Using VASP 6.6.1 with r2SCAN, we look for the biaxial strain in the (110) plane at which the density of WSi2 (I4/mmm) comes to 9.971 g/cm³, to within 0.010 g/cm³. Sampling is restricted to -0.5, 0, +0.5 and +1 %, with nothing in between.

With 0 % as the starting point, the value is 9.891 g/cm³.
The value so far is too low. Since stretching a crystal usually lowers its density, the next run moves to -0.5 %, which gives 9.974 g/cm³.
This falls within the tolerance, so the search for 9.971 g/cm³ ends with two runs.
For exactly 9.971 g/cm³, interpolation gives about -0.482 %.